## How the strain along [110] under uniaxial stress can be chosen to give TiAl2Pt (Heusler) a required transverse strain

The task is to find the strain along [110] under uniaxial stress at which TiAl2Pt (Heusler) has a transverse strain of 0.185 %, allowing a deviation of 0.030 %. To do so, we perform calculations with PBE in the unnamed plane-wave code. The available settings are limited to -1, -0.5, +0.5 and +1 %, and the answer must be sought among these.

We begin at +0.5 % and obtain -0.157 %. The value so far is too low. We know that a crystal that is stretched in one direction usually shrinks across it, so the next setting to try is -1 %. It gives 0.344 %.

A straight line through the last two results reaches the target at about -0.52 %. The nearest available setting is -0.5 %, which gives 0.167 %. With this result the target is met within the tolerance. In total the search required three runs.

Each run mentioned in this section appears in the table below, in chronological order.

| strain (%) | transverse strain (%) |
|---|---|
| 0.5 | -0.157 |
| -1 | 0.344 |
| -0.5 | 0.167 |